## Looking through crystals of three elements for a crystal of the right minimum direct gap

Among 14 crystals of three elements, the goal is a minimum direct gap of 0.88 eV, within 0.09 eV. Candidates are calculated individually with PBE+D3 using CP2K 2026.2. All structures used here come from an earlier relaxation with PBE+D3(BJ).

For each candidate, the known mean atomic mass is given in the following table.

```
candidate,mean atomic mass (u)
Ga3InS4 (P3m1),57
In2TeSe (Cm),109
AlB2N3 (Amm2),15
InClO (Pmmn),55
B4PN3 (Imm2),15
Sn4Se7S (Pm),88
Ga2SeS (R3m),63
CdSn3O4 (P4mm),67
Ag2SO4 (Fddd),45
Hg2GeO4 (Fddd),77
SiGe5P6 (Cm),48
Rb5PCl2 (P4/mmm),66
Al2SeS (R3m),41
As4P3Cl3 (Pc),50
```

Earlier results show that, for crystals of three elements, those with a higher mean atomic mass mostly have a smaller minimum direct gap. The choice of candidates follows this.

The first candidate is Sn4Se7S, with a minimum direct gap of 0.55 eV. That falls short, so the next candidate is Hg2GeO4, with a lower mean atomic mass of 77 u. Its result is 0.91 eV. That is within tolerance, so this crystal is the answer to the search.